This search looks for the thickness of a film with (110) faces at which AlAs (zinc blende) reaches a band gap of 0.813 eV, within 0.010 eV. I ran the calculations with PBEsol in Quantum ESPRESSO 7.5. Structural relaxation was done separately, with r2SCAN, before these runs. Calculations can be carried out at 6, 10, 14.1 and 18.1 Å and at no other setting.

Starting point: 10 Å, result 0.782 eV.

The value is below the target. To find the direction, I tried 14.1 Å, which gave 0.806 eV. The result lies within the tolerance of the target, so no further runs are needed.